# Selecting from crystals of space group Cmc2_1 by minimum direct gap

Target: a minimum direct gap of 7.75 eV, within 0.20 eV, among 8 crystals of space group Cmc2_1. Candidates are run one by one with HSE06@PBE in GPAW. Structures were relaxed beforehand with LDA.

Each candidate's mean atomic mass is known beforehand, as listed below.

```json
[
  {"candidate": "Li2SiO3", "mean atomic mass (u)": 15},
  {"candidate": "LaTaO4", "mean atomic mass (u)": 64},
  {"candidate": "LiSi2N3", "mean atomic mass (u)": 18},
  {"candidate": "Ba2InSbSe5", "mean atomic mass (u)": 101},
  {"candidate": "Ba2YGaTe5", "mean atomic mass (u)": 119},
  {"candidate": "K2Se3", "mean atomic mass (u)": 63},
  {"candidate": "Si2N2O", "mean atomic mass (u)": 20},
  {"candidate": "MgZn2O3", "mean atomic mass (u)": 34}
]
```

The choice is guided by earlier results for crystals of space group Cmc2_1: where the mean atomic mass is higher, the minimum direct gap is mostly smaller.

For K2Se3, the first candidate, the result is 1.41 eV. That is too low, so a crystal with a lower mean atomic mass is next: Li2SiO3, at 15 u. It gives 7.67 eV. This is the crystal the search was for, and no further candidate is checked.